The question here is at which strain along [0001] under uniaxial stress the maximum zone-centre phonon frequency without LO shift of Mg2Zn3CdO6 (R3) reaches 583.9 cm⁻¹, within 0.9 cm⁻¹. Calculations with PBEsol in the unnamed plane-wave code answer it. One thing to be aware of is that the setting cannot be varied freely. Runs are possible at -1.2, 0, +1.2 and +2.4 % and at no other values.

I started at +2.4 %, which gives 567.3 cm⁻¹. Starting at an extreme setting has a useful consequence here: the value was too low, so every remaining candidate lies on the same side. The next run used 0 % and returned 578.9 cm⁻¹.

From the last two runs, a linear estimate gives about −1.0 %. Taking the nearest available setting, −1.2 %, the result is 584.5 cm⁻¹. This is close enough to the target of 583.9 cm⁻¹, and the search ends after three runs.